Using PBEsol in VASP, we will calculate the density of 12 crystals that contain germanium one by one until we find one at 8.582 g/cm³, allowing a deviation of 0.300 g/cm³.

The mean atomic mass of each candidate is already known, as listed in the table below.

```
candidate   structure  mean atomic mass (u)
Ti3GeC2      P6_3/mmc                  40.0
GeSnO4           P6_3                  42.6
Cu2HgGeS4        Ama2                  66.1
SiGe8SnC2          Cm                  62.7
PdGe            P2_13                  89.5
SrGa2Ge2O8        P-3                  38.5
Cs2HgGeBr6     P4/mmm                 101.8
KAlGeO4          P31c                  29.0
WGe              Pmma                 128.2
GePbAs2           R3m                 107.4
Ru4GeSn3           R3                 104.1
Si2GeS6            C2                  35.7
```

What do earlier results for crystals that contain germanium tell us? Mostly, a higher mean atomic mass goes together with a higher density, and we will let this guide the choice. To start, we calculate SiGe8SnC2 and obtain 5.358 g/cm³. Because the result is too low, we choose PdGe, whose mean atomic mass of 89.5 u is higher. Its result is 9.654 g/cm³. That is too high, so next is a crystal with a lower mean atomic mass: Cu2HgGeS4, at 66.1 u. It gives 5.531 g/cm³. So far the search has not found a match. From the results and the rule that guided the search, the crystal we want should have a mean atomic mass between 66.1 u and 89.5 u, yet none of the remaining candidates falls in that range. The closest result came from PdGe, with 9.654 g/cm³.